Using SIESTA with AM05, the density is calculated for one candidate at a time, to find which of 11 crystals of three elements has a value of 5.3 g/cm³, within 0.2 g/cm³. For every candidate, the mean atomic mass is already available, as shown below.

| candidate | structure | mean atomic mass (u) |
|---|---|---|
| SrAl2Si2 | P-3m1 | 39.6 |
| BaMg2Sb2 | P-3m1 | 85.9 |
| Si2SnO6 | C2 | 30.1 |
| Cd4Se3S | P3m1 | 89.8 |
| MgSn2S3 | Immm | 59.7 |
| CdSb2O6 | P-31m | 50.2 |
| TaPbS2 | P6_3/mmc | 113.1 |
| GaIn10Sn | C2 | 111.4 |
| TaBO4 | I4_1/amd | 42.6 |
| Zn5CdTe6 | P31m | 100.4 |
| Ga2PbTe4 | Cccm | 122.4 |

For crystals of three elements, previous calculations suggest that a higher mean atomic mass usually goes together with a higher density. The search made use of this trend.

The first calculation is for Ga2PbTe4 and gives 6.3 g/cm³. The value is too high. The next choice is therefore Zn5CdTe6, which has a lower mean atomic mass of 100.4 u, and its result is 5.6 g/cm³. The last two results give a straight line. The target lies at a mean atomic mass of about 91.0 u. Of the candidates left, Cd4Se3S is closest (89.8 u). It gives 5.4 g/cm³. This is within the tolerance of the target, so this crystal is the one that was looked for.